# A search over pressure for a chosen lattice parameter c of MnFeNi6 (P4/mmm)

Calculations with PBEsol in VASP were used to determine at which pressure the lattice parameter c of MnFeNi6 (P4/mmm) came to 13.9254 Å, within 0.0100 Å. The calculations were restricted to the settings 0, 2.5, 5 and 10 GPa, and no other values were accessible.

Starting at 0 GPa, the first result was 14.0289 Å. Because pressure usually shortens the lattice parameters, and the value obtained so far was too high, the appropriate next setting was 5 GPa. It gave 13.9197 Å. This was within the tolerance, and the search ended there.